# A search among crystals with the zinc-blende structure for a given elastic constant C12

Among 11 crystals with the zinc-blende structure, a crystal with an elastic constant C12 of 144.23 GPa, within 5.00 GPa, is sought. Each candidate is calculated in turn with WC using SIESTA. The mean nearest-neighbour distance of each candidate is known from earlier calculations and is listed below.

```
candidate  mean nearest-neighbour distance (Å)
HgSe                                     2.686
AlP                                      2.380
BAs                                      2.083
CdSe                                     2.625
AgI                                      2.794
BeO                                      1.651
HfC                                      2.166
InAs                                     2.652
GaAs                                     2.471
InP                                      2.562
InN                                      2.177
```

In earlier results for crystals with the zinc-blende structure, the elastic constant C12 is mostly lower when the mean nearest-neighbour distance is larger. This relation is used to select the next candidate.

The first candidate is GaAs, with a calculated elastic constant C12 of 49.19 GPa.

With the result too low, the search turns to a smaller mean nearest-neighbour distance. BeO, with 1.651 Å, gives 194.09 GPa.

The result is too high. The next candidate, BAs, has a larger mean nearest-neighbour distance (2.083 Å) and gives 59.85 GPa.

The search ends without a match. From the results so far and the rule that guided the search, the wanted crystal should have a mean nearest-neighbour distance between 1.651 Å and 2.083 Å, but none of the untried candidates lies in that interval. The closest result was that of BeO, at 194.09 GPa.